Calculations with PBEsol in GPAW, one candidate at a time, are used to find which of 12 crystals that contain titanium has a density of 5.986 g/cm³, allowing 0.200 g/cm³.

The table below lists the mean atomic mass of each candidate, which is already known.

```
candidate   structure  mean atomic mass (u)
TiTa6             R-3                   162
TiAg4S4         I-42m                    68
Sc2Ti2O7         C2/m                    27
TiPdGe          P-62m                    76
TiTaGe2        P4/mmm                    94
TiNb3Al2C2       P3m1                    51
TiTa2NbC4        C2/m                    69
TiVB2            C2/m                    30
TiNbMoSi6          P2                    45
HfTiSi2Ge2       F222                    71
TiPtGe2        Pmn2_1                    97
HfTiRuN3         P3m1                    62
```

Earlier results for crystals that contain titanium offer a useful guide: among them, a higher mean atomic mass mostly goes with a higher density. That pattern shapes the choice of which candidate to try.

To start with, TiVB2 is calculated and gives 5.199 g/cm³. The value lies below the target. A higher mean atomic mass is needed, and TiNbMoSi6, with 45 u, gives 5.403 g/cm³. Following a straight line through the last two points leads to a mean atomic mass of about 88 u. The best match left is TiTaGe2, with 94 u, and the calculation returns 9.767 g/cm³. Drawing a straight line through the two latest results suggests a mean atomic mass of roughly 52 u. The nearest remaining candidate is TiNb3Al2C2, at 51 u, which yields 5.948 g/cm³. This is within the tolerance of the target value, so this crystal is the answer.